### Pressure needed to reach a target volume per atom in SiC (P3m1)

At which pressure does the volume per atom of SiC (P3m1) reach 10.34 Å³, within 0.01 Å³? This is answered here by calculations with PBE in GPAW. Calculations are available only at the following settings: 0, 1.5, 3 and 4.5 GPa.

A first calculation at 0 GPa yields 10.55 Å³. Because pressure lowers the volume per atom, a result that is too high tells us which side to search on. The next run uses 3 GPa and gives 10.41 Å³.

The last two results, joined by a straight line, reach the target at about 4.5 GPa. Taking the nearest available setting, 4.5 GPa, gives 10.34 Å³. The value is within the tolerance, which completes the search after three runs.